Goal: find the biaxial strain in the (110) plane at which the volume per atom of PbTiO3 (P4mm) is 12.984 Å³, give or take 0.030 Å³. The calculations are done with r2SCAN in the unnamed plane-wave code. Only a fixed set of settings is available for runs, namely -3.6, -2.4, -1.2 and 0 %.

At 0 %, the first calculation gives 13.244 Å³. So far the result is too high. The physics helps here: stretching a crystal usually gives it more volume. Following that, we go to -2.4 %, which gives 12.770 Å³. Drawing a straight line through the last two results puts the target near -1.3 %. We run the closest setting, -1.2 %, and get 13.004 Å³. This falls inside the tolerance, so the search is finished.